# Tuning the product of resistivity and mean free path of Pt (fcc) by strain along [110] under uniaxial stress

Target: a product of resistivity and mean free path of 3.559 ×10⁻¹⁶ Ω m² ± 0.010 ×10⁻¹⁶ Ω m² for Pt (fcc). Parameter varied: strain along [110] under uniaxial stress. Method: LDA, SIESTA. The available settings are limited to 0, +1.5, +3 and +4.5 %, and each run uses one of these.

Run 1, at 0 %, gives 3.345 ×10⁻¹⁶ Ω m². Since the result at the extreme setting was already too low, the search continues on the one remaining side with +3 %, which gives 3.514 ×10⁻¹⁶ Ω m². A straight line through the last two runs reaches the target at about +3.8 %. The nearest available setting is +4.5 %, which gives 3.553 ×10⁻¹⁶ Ω m². This meets the target of 3.559 ×10⁻¹⁶ Ω m² within the tolerance, and the search stops here.